At which biaxial strain in the (0001) plane does the band gap of GeTe (R3m) reach 0.673 eV, within 0.010 eV? We answer this with PBE calculations in GPAW. The setting must come from the list -2, -1, 0, +1 and +2 %, as these are the only values at which a run is possible.

The search opens with a run at 0 %. It yields 0.563 eV. The value falls short of the target, and one point alone gives no direction. We therefore run at +2 % and find 0.666 eV. This lies within the tolerance, and the search ends after two runs.